## Exercise: searching crystals that contain oxygen for a wanted mean nearest-neighbour distance

Exercise: which of 12 crystals that contain oxygen has a mean nearest-neighbour distance of 2.2530 Å, within 0.0100 Å? The mean nearest-neighbour distance is calculated with WC in SIESTA, one candidate at a time.

The mean atomic mass of each candidate is already known. It is listed below.

| candidate | mean atomic mass (u) |
|---|---|
| ScGaCu2O4 (P-3m1) | 38.22 |
| Sr2HfNbO6 (I4/m) | 54.26 |
| BaSrTi2O6 (Cm) | 41.67 |
| Ba2TiNbO6 (Fm-3m) | 51.14 |
| NaBiO2 (R-3m) | 65.99 |
| NaLiBi2O6 (R3) | 54.39 |
| NiCuO2 (Pmmm) | 38.56 |
| MgZnO2 (P3m1) | 30.42 |
| AlCuO2 (P6_3/mmc) | 30.63 |
| Sr2ZrPbO6 (P4/mmm) | 56.97 |
| PbTiO3 (I4/mcm) | 60.61 |
| LuInO3 (C2/m) | 67.56 |

What do earlier results tell us? For crystals that contain oxygen, the mean nearest-neighbour distance is mostly larger when the mean atomic mass is higher. We pick candidates with this in mind.

For BaSrTi2O6, the first candidate, we get 2.0666 Å.

The value falls short of the target. Next is Sr2ZrPbO6, with a higher mean atomic mass, namely 56.97 u. The calculation gives 2.2478 Å.

The search ends here, since this crystal is the one we looked for.